Locating the share of Se replaced by S at which As2Se3 (single layer) reaches a set band gap

At which share of Se replaced by S does the band gap of As2Se3 (single layer) reach 1.85 eV, within 0.03 eV? We answer this with PBE calculations in Quantum ESPRESSO. The setting can take the values 0, 33.3, 50, 83.3 and 100 %, and runs at intermediate settings are not possible.

The search begins at 50 %, which gives 1.97 eV. Too high, but a single run does not tell us the direction. At 0 % the result is 1.75 eV. From the last two runs, a linear estimate gives 23 %. At 33.3 %, the closest available setting, the result is 1.87 eV. This is within the tolerance, so the search stops here.